We want the share of Ta replaced by Nb at which Ta2O5 (Pbam) has a density of 3.519 g/cm³. A deviation of up to 0.100 g/cm³ is acceptable. The calculations use PBE in VASP. Only the settings 0, 25, 50, 75 and 100 % are open to us.

The starting point is 75 %. There the value is 4.128 g/cm³. This value is too high. One run does not show which way to go. So a second run is made at 100 %, and it gives 3.550 g/cm³. This meets the target within the tolerance. The search took two runs.